The longitudinal speed of sound of crystals with the half-Heusler structure and the choice of a crystal

Among 8 crystals with the half-Heusler structure, one with a longitudinal speed of sound of 5.40 km/s, within 0.05 km/s, is sought. Candidates are calculated one at a time with MACE-MPA-0+D3(BJ) in MACE.

The following table gives, for each candidate, the mean nearest-neighbour distance obtained in earlier calculations.

| candidate | mean nearest-neighbour distance (Å) |
|---|---|
| TiNiGe | 2.4229 |
| TiNiSi | 2.3834 |
| ZrPtSn | 2.7483 |
| ZrNiGe | 2.5290 |
| TaFeSb | 2.5376 |
| TiNiSn | 2.5465 |
| ZrPdSn | 2.7372 |
| ZrNiSn | 2.6355 |

In crystals with the half-Heusler structure, as earlier results show, the longitudinal speed of sound mostly falls as the mean nearest-neighbour distance rises, being lower where the mean nearest-neighbour distance is larger, and the choice follows this. The search starts with TiNiGe, which gives 5.98 km/s. Too high. Moving to a larger mean nearest-neighbour distance, the next candidate is TaFeSb (2.5376 Å), which gives 5.38 km/s. The result meets the target of 5.40 km/s within the tolerance, so this is the crystal sought.